This search looks for the share of Ga replaced by Al that brings the lattice parameter c of Ga2PN (Cm) to 6.082 Å. A deviation of up to 0.004 Å is accepted. All runs use r2SCAN in VASP. The set of possible settings was limited to 0, 37.5, 62.5, 87.5 and 100 %.

A first calculation at 87.5 % returns 6.059 Å.

The result is below the target. With only one point, the direction is unknown. A run at 62.5 % gives 6.075 Å.

The last step went the right way but not far enough. The next run is at 37.5 %, further on. It gives 6.093 Å.

No setting meets the target of 6.082 Å. The neighbouring settings 37.5 % and 62.5 % give results on either side of it, but neither lies within the tolerance. The closer of the two is 62.5 %, with 6.075 Å. A straight line between the two results reaches the target at about 53 %.